## GaN (wurtzite): shear strain between [0001] and [11-20] needed for a given minimum direct gap

Looking for the shear strain between [0001] and [11-20] that gives GaN (wurtzite) a minimum direct gap of 1.566 eV (within 0.008 eV). Using LDA in Quantum ESPRESSO. Before these runs, all structures were relaxed with PBE. We can compute at 0, +1.8, +3.6 and +5.4 % and at no other settings.

First calculation at 0 % gives 1.722 eV. Too high at the first run, which sat at the edge of the settings. So we can only go one way. The next run uses +3.6 %. Result: 1.630 eV. A line through the last two points hits the target near +6.1 %. Closest option is +5.4 %. Got 1.570 eV. This is within the tolerance of the target. The search ends.